## Longitudinal speed of sound among crystals that contain antimony

The target is a longitudinal speed of sound of 4.4 km/s, within 0.1 km/s, among 11 crystals that contain antimony. Each candidate is calculated in turn with PET-OMat-S+D3(BJ), using UPET. Earlier calculations give the mean nearest-neighbour distance of each candidate, as listed below.

| candidate | mean nearest-neighbour distance (Å) |
|---|---|
| NbRuSb (half-Heusler) | 2.656 |
| Al2SbAs (P3m1) | 2.517 |
| Al3B2SbAs4 (Cm) | 2.268 |
| InSb (wurtzite) | 2.835 |
| AlGaInSb2As (Pm) | 2.589 |
| GaInSb2 (Pmc2_1) | 2.700 |
| Al2GaInSb2As2 (Pm) | 2.554 |
| InBSbP (P3m1) | 2.191 |
| VRuSb (half-Heusler) | 2.588 |
| Co2SbAsS2 (P2_1) | 2.308 |
| Mg2Ge2SbAs3 (C2) | 2.507 |

In earlier results for crystals that contain antimony, crystals whose mean nearest-neighbour distance is larger mostly had a lower longitudinal speed of sound. The search follows this rule within the family.

AlGaInSb2As comes first. Its longitudinal speed of sound is 4.1 km/s. Since the result falls short of the target, Al2SbAs follows, its mean nearest-neighbour distance being smaller at 2.517 Å. The result is 5.1 km/s. Linear estimate: a mean nearest-neighbour distance near 2.567 Å. The closest remaining candidate is Al2GaInSb2As2, at 2.554 Å, with a result of 4.3 km/s. This crystal matches the target of 4.4 km/s and is the one that was looked for. The search ends after three runs.